Finding the biaxial strain in the (11-20) plane at which HfTi2N3 (P-3m1) reaches a wanted strain normal to the plane

At which biaxial strain in the (11-20) plane does the strain normal to the plane of HfTi2N3 (P-3m1) reach 0.574 %, within 0.100 %? We answer this with PBEsol calculations in VASP. Runs can be performed at -1.6, -0.8, +0.8 and +1.6 %, but not at any intermediate setting.

At −1.6 %, the first result is 1.047 %.

Because a crystal that is stretched in a plane usually gets thinner across it, a value that is too high points toward +0.8 %. That run gives −0.494 %.

A straight line through the last two runs reaches the target at about −0.86 %. The nearest available setting, −0.8 %, gives 0.513 %.

That result meets the target of 0.574 % within the tolerance, and we stop after three runs.